**Screening crystals of space group P3m1 for a given minimum direct gap**

This section searches 14 crystals of space group P3m1 for a crystal with a minimum direct gap of 2.95 eV, allowing a deviation of 0.10 eV. Calculations with revPBE in SIESTA 5.4.2 are carried out for one candidate after another. Before these calculations, the structures had been relaxed with PBEsol. The following table gives the known mean atomic mass of every candidate.

| candidate | mean atomic mass (u) |
|---|---|
| YScInN3 | 48.45 |
| GaAl3N4 | 25.84 |
| YAl3Ga2N6 | 32.78 |
| Zn2Cd2Te2SeS | 90.23 |
| B2PN | 16.65 |
| Al2SbP | 51.67 |
| Cd3TeSeS | 95.98 |
| GaAlN2 | 31.18 |
| LuYO3 | 62.37 |
| NaAgB2H8 | 13.38 |
| KLaZnH6 | 27.72 |
| Zn2Pb2Te2SeS | 113.92 |
| KAgB2H8 | 14.72 |
| CuAgB2H8 | 16.76 |

For crystals of space group P3m1, earlier results show a general trend: where the mean atomic mass is higher, the minimum direct gap is mostly smaller. This trend guides the choice. For the first candidate, KLaZnH6, the calculated minimum direct gap is 1.91 eV. The result lies below the target, so the search turns to NaAgB2H8, whose mean atomic mass of 13.38 u is lower. Its calculated value is 3.83 eV. A straight line through the last two results places the target at a mean atomic mass of about 19.95 u. Of the remaining candidates, CuAgB2H8 comes nearest, with 16.76 u, and it gives 2.91 eV. This crystal meets the target of 2.95 eV within the tolerance, and the search ends after three runs.